Searching over share of Se replaced by P for a target work function in Ti2TaSe6 (sheet)

Using r2SCAN+SOC in the unnamed plane-wave code, I searched for the share of Se replaced by P that brings the work function of Ti2TaSe6 (sheet) to 5.128 eV, within 0.020 eV. Before these calculations, the crystal structures were relaxed with r2SCAN. The available settings are 0, 5.56, 8.33 and 16.67 %. No runs are possible between or beyond these values.

At 5.56 %, the first run gave 5.200 eV.

The value is too high, and one run alone does not show the direction. A second run at 0 % gave 5.131 eV.

Since this lies within the tolerance, no further runs were needed. The search took two runs in total.